Adjustment of pressure to meet a volume per atom specification for Cs2O (R-3m)

To find the pressure that brings the volume per atom of Cs2O (R-3m) to 27.14 Å³ (within 0.40 Å³), a series of r2SCAN calculations was run in GPAW 26.7.0. Runs are available only at 0, 2, 4 and 6 GPa.

First, at 0 GPa: 34.33 Å³. At this stage the value is too high. Given that pressure lowers the volume per atom, 2 GPa is the setting to try. It returns 30.22 Å³.

The next setting comes from a straight line through the last two runs, which hits the target at roughly 3.5 GPa. Nearest available is 4 GPa, with 28.30 Å³. Drawing a straight line through the last two results puts the target near 5.2 GPa. At 6 GPa, the nearest setting available, the result is 26.94 Å³. Since this is within tolerance, the search ends after four runs.